# Looking through films that contain iodine for a set value of electron affinity

We are looking for a crystal with an electron affinity of 2.415 eV, give or take 0.100 eV, among 10 films that contain iodine. Each candidate is calculated in turn with PBE, using GPAW.

The mean nearest-neighbour distance of each candidate is known from earlier calculations:

```
candidate,crystal structure,film,mean nearest-neighbour distance (Å)
SrI2(100),Pnma,12.6 Å,3.34
GaInBiI(10-10),P6_3mc,13.2 Å,2.96
KInI2(010),–,"12 Å, K at the surface",3.35
ScSnSe2I(100),I-4m2,6.8 Å,2.70
CsRb2I3(110),–,"10 Å, Rb at the surface",3.91
LiBiI4(110),Imma,12.5 Å,2.92
Tl3ICl2(11-20),P-6m2,4.6 Å,3.04
RbKIBr(110),P4/mmm,14.1 Å,3.50
Cu2HgI4(101),I-42m,11.1 Å,2.61
LiI(110),rock salt,10.6 Å,2.86
```

Earlier results for films that contain iodine show that those with a larger mean nearest-neighbour distance mostly have a smaller electron affinity, which guides the choice here.

The calculation for ScSnSe2I(100), the first candidate, gives 4.626 eV.

Above target, hence a candidate with a larger mean nearest-neighbour distance: RbKIBr(110), with 3.50 Å, giving 1.773 eV.

A straight line through the last two results puts the target at a mean nearest-neighbour distance of about 3.32 Å. Of those left, SrI2(100) (3.34 Å) is nearest, and it gives 2.428 eV.

That is the one. Three runs in all.